Here is how I searched 12 crystals with the wurtzite structure for a minimum direct gap of 2.23 eV, within 0.10 eV. The runs used r2SCANh in VASP 6.6.1, one candidate at a time. The structures were relaxed with PBEsol before these calculations. Each candidate's mean atomic mass was already available:

| candidate | mean atomic mass (u) |
|---|---|
| InAs | 95 |
| AlN | 20 |
| CdS | 72 |
| InP | 73 |
| AlAs | 51 |
| InSb | 118 |
| GaSb | 96 |
| GaN | 42 |
| AlSb | 74 |
| GaP | 50 |
| AlP | 29 |
| ZnSe | 72 |

The choice follows a trend seen for crystals with the wurtzite structure: where the mean atomic mass is higher, the minimum direct gap is mostly smaller.

First up was AlAs. The result was 2.77 eV.

The value was too high, so the next candidate needed a higher mean atomic mass. CdS has 72 u. Its result was 2.29 eV.

This one fits, so I stopped here.